Using UPET 0.3.1 with PET-MAD-S 1.6, runs at several settings were made to find the biaxial strain in the (001) plane at which the volume per atom of Si (Ia-3) is 17.93 Å³, within 0.03 Å³. Only the settings -2.4, -1.6, -0.8 and 0 % were available for the runs.

The first run, at 0 %, gives 18.36 Å³. Physics gives a clear hint here: stretching a crystal usually gives it more volume. With the value too high, the next setting to try was -0.8 %, and it produced 18.14 Å³.

From a linear estimate based on the last two runs, the target should be reached at about -1.56 %. Running at the nearest available setting, -1.6 %, gives 17.93 Å³. Since this result lies within the tolerance, the search was complete after three runs.